Looking for the right effective electron mass among crystals of space group R3

Calculations with WC in SIESTA are made one candidate at a time, to find which of 12 crystals of space group R3 has an effective electron mass of 0.254 mₑ, within 0.010 mₑ. Earlier calculations already give the minimum direct gap of each candidate, as the table shows.

```json
[
  {"candidate": "ZnCdGe2O6", "minimum direct gap (eV)": 1.9},
  {"candidate": "AlGa2InO6", "minimum direct gap (eV)": 2.5},
  {"candidate": "TiZn2PbO6", "minimum direct gap (eV)": 1.3},
  {"candidate": "NaLiBi2O6", "minimum direct gap (eV)": 1.0},
  {"candidate": "ScGa2InO6", "minimum direct gap (eV)": 2.8},
  {"candidate": "ScIn3O6", "minimum direct gap (eV)": 2.1},
  {"candidate": "ScGa2InSe6", "minimum direct gap (eV)": 0.5},
  {"candidate": "Sc2AlInO6", "minimum direct gap (eV)": 3.7},
  {"candidate": "HfZn2SiO6", "minimum direct gap (eV)": 3.5},
  {"candidate": "ScAlGa2O6", "minimum direct gap (eV)": 3.9},
  {"candidate": "Hf2ZnCdO6", "minimum direct gap (eV)": 3.5},
  {"candidate": "ZnCdSn2O6", "minimum direct gap (eV)": 1.1}
]
```

A useful pattern holds for crystals of space group R3 in earlier results: a larger minimum direct gap mostly comes with a larger effective electron mass.

The first candidate is ScGa2InO6, and its effective electron mass comes out as 0.290 mₑ. Above the target, then. Next in line is ScIn3O6, chosen for its smaller minimum direct gap of 2.1 eV, and it gives 0.255 mₑ. This is the crystal the search was looking for, found after two runs.